The aim is to find the strain along [001] under uniaxial stress at which Si2Ge (I-4m2) has a mean nearest-neighbour distance of 2.372 Å (within 0.001 Å), using Tersoff calculations carried out with LAMMPS 22 Jul 2025. Runs are restricted to -2, -1, 0, +1 and +2 %.

The first run, at 0 %, gives 2.377 Å. Because stretching a crystal usually moves its atoms apart, a result that is too high points to -2 % as the next setting. That run gives 2.372 Å. This lies within the tolerance, so the search ends here.